Biaxial strain in the (0001) plane and the maximum zone-centre phonon frequency without LO shift of TiSnSeS3 (P3m1)

This part of the data set records a search for the biaxial strain in the (0001) plane that brings the maximum zone-centre phonon frequency without LO shift of TiSnSeS3 (P3m1) to 346.9 cm⁻¹, to within 0.8 cm⁻¹, using calculations with PBE+D3(BJ) in the unnamed plane-wave code. Because runs are possible only at 0, +0.8, +1.6 and +2.4 %, any setting outside this list lies beyond what the data set can address.

The initial run is made at 0 % and gives 364.1 cm⁻¹.
The search began at one end of the settings, where the result turned out too high. Only one direction was left open after that, and the following run, at +0.8 %, gave 358.5 cm⁻¹.
Drawing a straight line through the two most recent results puts the target at about +2.46 %. The closest setting that can be used is +2.4 %, which gives 347.4 cm⁻¹.
This is within the tolerance of the target, so the search ended here after three runs.